A target band gap among crystals of three elements

Using the unnamed code with PBEsol0, band gap is calculated candidate by candidate to find which of 9 crystals of three elements reaches 7.1 eV within 0.2 eV. The structures used here come from relaxations with PBEsol. Known values of mean atomic mass for all candidates are given in the following table.

| candidate | structure | mean atomic mass (u) |
|---|---|---|
| Sc2Si2O7 | C2/m | 23 |
| Pb3Te2S | I4/mmm | 151 |
| AlCuS2 | I-42d | 39 |
| InFeO3 | R32 | 44 |
| SiGeO4 | P6_3mc | 27 |
| TiPbN2 | Ima2 | 71 |
| Cd2SeS | P3m1 | 84 |
| Cs4PdPt | R-3m | 139 |
| Zn3CdTe4 | P-4m2 | 102 |

Within crystals of three elements, previous results link a higher mean atomic mass mostly to a smaller band gap. The next candidate is chosen with this in mind. For AlCuS2, the first candidate, the calculated band gap is 3.7 eV. Since the value is too low, Sc2Si2O7 is tried next, having a lower mean atomic mass of 23 u. It yields 7.2 eV. This identifies the crystal sought, which concludes the search.